## Finding the biaxial strain in the (11-20) plane that gives MgCdSeS (P3m1) the wanted volume per atom

I want to find the biaxial strain in the (11-20) plane at which MgCdSeS (P3m1) has a volume per atom of 26.844 Å³, to within 0.020 Å³. The runs use MACE-MPA-0 in MACE. The calculations can be set up at 0, +0.5, +1 and +1.5 %, and at no other settings.

At 0 % the result is 26.708 Å³. The value so far is too low. Since stretching a crystal usually gives it more volume, the next run moves to +0.5 %, which gives 26.837 Å³. That is close enough to the target of 26.844 Å³, and the search stops after two runs.